For MgSnN2 (P3m1), the share of Sn replaced by Si is sought at which the mean nearest-neighbour distance equals 2.0625 Å to within 0.0100 Å. The runs are done with PBE in GPAW 26.7.0. Runs are available only at 0, 33.3, 66.7 and 100 %.

At 66.7 %, the first result is 1.8572 Å. With the result too low and only one run so far, a second is made at 100 %: 1.7974 Å. The direction was wrong. On the other side, at 0 %, the result is 2.0613 Å. This meets the target of 2.0625 Å within the tolerance, and the search stops after three runs.